Which of these 16 films that contain oxygen has an electron affinity of 4.95 eV, within 0.10 eV? To find out, we calculate the electron affinity candidate by candidate, with LDA in CP2K 2026.2. The crystal structures were not relaxed with the same method. That step had already been done with PBEsol. Before starting, it helps to recall the band gap of the candidates, known from earlier calculations:

| candidate | crystal structure | film | band gap (eV) |
|---|---|---|---|
| YScO3(11-20) | R3c | 8.3 Å | 3.53 |
| BiVO4(001) | I4_1/a | 8.7 Å | 1.87 |
| KLaTi2O6(100) | I-42m | 5.5 Å | 3.05 |
| ZnGeO3(11-20) | R-3 | 7.5 Å | 1.88 |
| ScAlO3(11-20) | R3c | 10.1 Å | 3.79 |
| KLaTiO4(100) | P4/nmm | 5.7 Å | 2.28 |
| ScAlCu2O4(010) | C2/m | 6.1 Å | 1.97 |
| La2MgTiO6(010) | P2_1/c | 11.1 Å | 2.92 |
| SiGeN2O(001) | P2_1 | 14.4 Å | 2.81 |
| Y2ScAlO6(11-20) | R-3 | 10.9 Å | 3.65 |
| GaInO3(0001) | R-3 | 4.7 Å | 1.28 |
| Zr3S2O4(100) | – | 8 Å, S at the surface | 1.21 |
| Ag2O(111) | Pn-3m | 8.1 Å | 0.52 |
| ZrO2(010) | P2_1/c | 10.4 Å | 2.15 |
| Zn3CdO4(11-20) | P3m1 | 6.6 Å | 1.10 |
| MgGeO3(100) | C2/m | 21.3 Å | 1.85 |

To choose among the candidates, we use a trend seen in earlier results for films that contain oxygen: those with a larger band gap mostly show a smaller electron affinity.

We begin with ScAlCu2O4(010), which gives 2.93 eV. The result is below the target. We therefore choose a candidate with a smaller band gap, namely Ag2O(111) at 0.52 eV, and obtain 5.01 eV. This crystal is the one we were looking for, so the search ends here.